Search over biaxial strain in the (100) plane for GaAlN2 (Cm): the volume per atom should come to 11.17 Å³ within 0.02 Å³. Calculations: PBEsol, Quantum ESPRESSO 7.5. Calculations can be done at -0.75, 0, +0.75 and +1.5 % only.

The first run, at +0.75 %, gives 11.04 Å³. The value so far is too low. Since stretching a crystal usually gives it more volume, the next setting is +1.5 %, which gives 11.16 Å³. This meets the target within the tolerance, and no further runs are needed.